The aim is a minimum direct gap of 2.963 eV for CsCdCl3 (cubic perovskite), within 0.010 eV, by changing the biaxial strain in the (001) plane. Each setting was calculated with r2SCAN, using VASP 6.6.1. Keep in mind that we can only run the calculations at 0, +1.5, +3 and +4.5 %, so the answer has to be one of those settings.

I started at +4.5 %, which gives 2.690 eV. Starting at an extreme setting has a useful consequence here: the value was too low, so every remaining candidate lies on the same side. The next run used +3 % and returned 2.782 eV. The last two points, joined by a straight line, hit the target at about 0.0 %. The nearest setting to that is 0 %, which comes out at 2.963 eV. This is close enough to the target of 2.963 eV, and the search ends after three runs.